Target: a volume per atom of 17.8 Å³ for MgO (rock salt), within 0.4 Å³. The setting to vary is the share of O replaced by S. All runs use SevenNet-l3i5 in SevenNet. Settings are fixed in advance. They are 0, 25, 50 and 100 %, and runs are possible at these only.

The search starts at 0 %. The result is 9.6 Å³. No setting lies past the one used first. That first value was too low. The search can therefore move in one direction only. It moves to 50 %, which gives 13.8 Å³. The last two runs suggest, on a straight line, a setting of about 98 %. The nearest available one is 100 %. At 100 %, the value is 17.9 Å³. The target is met. The search ends here, after three runs.